How to set the shear strain between [0001] and [11-20] so that Y4InAgHg2 (R-3m) reaches a chosen mean nearest-neighbour distance

We want the shear strain between [0001] and [11-20] at which Y4InAgHg2 (R-3m) has a mean nearest-neighbour distance of 3.1255 Å, give or take 0.0004 Å. The runs below use PBEsol in the unnamed code. Only the following settings are available for the runs: 0, +1.12, +2.25 and +3.38 %.

At 0 % the result is 3.1263 Å.

Too high on the first try, and that try was already at one end of the range. So the remaining candidates all lie on one side, and the next run uses +1.12 %, giving 3.1243 Å. No setting hits the target. The neighbouring settings 0 % and +1.12 % give results on either side of 3.1255 Å, but neither is within the tolerance. The closer one is 0 %, with 3.1263 Å. A straight line between the two results reaches 3.1255 Å at about +0.4 %.